### Adjusting biaxial strain in the (001) plane to reach a chosen volume per atom in Zn10TeSe8S (Cm)

The question is at which biaxial strain in the (001) plane the volume per atom of Zn10TeSe8S (Cm) comes to 22.6 Å³, within 0.1 Å³. The runs use PET-MAD-S 1.6 in UPET 0.3.1. Runs are possible only at -3, -2, -1 and 0 %.

The first run, at -3 %, gives 22.1 Å³.

Result so far: too low. From physics, stretching a crystal usually gives it more volume. The search therefore continues with -1 %, which gives 22.6 Å³.

The result is close enough to the target. No further run is needed.